## Screening crystals of space group P321 that contain fluorine for a target formation energy

To identify which of 13 crystals of space group P321 that contain fluorine has a formation energy of -3.398 eV/atom, within 0.030 eV/atom, candidates are calculated singly with PBE+U in VASP.

The candidates and their known mean atomic mass are as follows.

```
candidate    mean atomic mass (u)
ScCoAgF6                       36
Li6Mn2GeF18                    21
NaCdFeF6                       34
LiCoPbF6                       43
Mn2AgF6                        37
NaNiSnF6                       35
LiScNiF6                       25
AlCoAgF6                       34
NaMnAlF6                       24
LiMnGaF6                       27
LiMnAlF6                       23
LiMnInF6                       32
AlTlCoF6                       45
```

In earlier results for crystals of space group P321 that contain fluorine, the formation energy is mostly higher when the mean atomic mass is higher. This relation is used to select the next candidate.

The calculation for LiCoPbF6, chosen first, gives a formation energy of -2.623 eV/atom. This is above the target, so the next candidate has a lower mean atomic mass: NaMnAlF6, with a mean atomic mass of 24 u. It gives -3.411 eV/atom. The search ends here, since this crystal meets the target within the tolerance.